**Search over biaxial strain in the (10-10) plane for the static permittivity of NaZr2BiO6 (R3)**

The aim was a static permittivity of 32.4 for NaZr2BiO6 (R3), with a tolerance of 0.2, reached by varying the biaxial strain in the (10-10) plane. All runs were done in the unnamed code at the r2SCAN level. Runs were available for -2, -1, 0, +1 and +2 %, and only for these.

Starting at 0 %, the calculation returned 34.1. The first value exceeded the target, and a second run at -1 % was needed to find the direction. It gave 33.2. A linear estimate from the last two runs put the target at about -1.9 %. The run was made at -2 %, the closest setting available, and gave 32.3. This was within the tolerance, and the search ended after three runs.